## Which biaxial strain in the (10-10) plane gives Ga3NO3 (P6_3/m) the wanted strain normal to the plane

Using UPET 0.3.1 with PET-MAD-S 1.6, we vary the biaxial strain in the (10-10) plane for Ga3NO3 (P6_3/m) until its strain normal to the plane comes to -2.607 %, within 0.200 %. Calculations can be done at -2.4, -1.2, +1.2 and +2.4 % only, which sets the resolution of the answer.

The first run, at -1.2 %, gives 1.265 %.

The current result is too high, and a crystal that is stretched in a plane usually gets thinner across it. The search accordingly continues with +2.4 % and obtains -2.514 %. With this, the target is met and the search is complete.